# Na2La2Si3O10 (I4/mmm): finding the biaxial strain in the (001) plane that gives the wanted mean nearest-neighbour distance

We want the mean nearest-neighbour distance of Na2La2Si3O10 (I4/mmm) to be 1.8908 Å, give or take 0.0007 Å. The setting we change is the biaxial strain in the (001) plane. Each run is a PBEsol calculation in the unnamed code. The calculations can be done at -2.4, -1.6, -0.8 and 0 %. No other settings are available.

Our first setting is 0 %. It gives 1.8956 Å.

With the value too high, we look to what we know: stretching a crystal usually moves its atoms apart. This points to -0.8 %, which gives 1.8905 Å.

Good, that is within the tolerance. No more runs are needed.

Between the runs, interpolation gives about -0.753 % for exactly 1.8908 Å.